The aim is to find, by calculation with PBEsol in VASP, the biaxial strain in the (0001) plane for which the density of states near the Fermi level of Ge7Sn (R3) equals 0.327 states/eV per atom within 0.008 states/eV per atom. The crystal structures had been relaxed beforehand with PBE. Calculations are available at 0, +1.2, +2.4 and +3.6 % and at no other settings.

We begin at 0 %, where the calculation yields 0.256 states/eV per atom.
The first run was placed at one end of the range of settings, and its result came out too low. Only settings on one side are left to try, so the search moves to +1.2 %, which gives 0.271 states/eV per atom.
That step was in the right direction, though too short. Going on to +2.4 % gives 0.307 states/eV per atom.
A straight line through the last two runs reaches the target at about +3.1 %. The nearest available setting is +3.6 %, which gives 0.346 states/eV per atom.
For the target of 0.327 states/eV per atom, the search ends without a match. The adjacent settings +2.4 % and +3.6 % fall on either side of it, neither within the tolerance. Closest is +3.6 %, at 0.346 states/eV per atom, and a straight line between the two results meets the target near +3.0 %.